We run VASP 6.6.1 with PBEsol on KLaZr2O6 (P4/mmm) and change the pressure until the lattice parameter a lands on 4.051 Å, within 0.004 Å. The settings we can actually compute are 0, 2.5, 5 and 10 GPa, and that is the full list.

We begin with 10 GPa, which gives 4.013 Å.
Right now we are too low. Here the physics helps: pressure usually shortens the lattice parameters. That points us to 5 GPa, which gives 4.051 Å.
Close enough: the result sits within the tolerance, so the search ends here.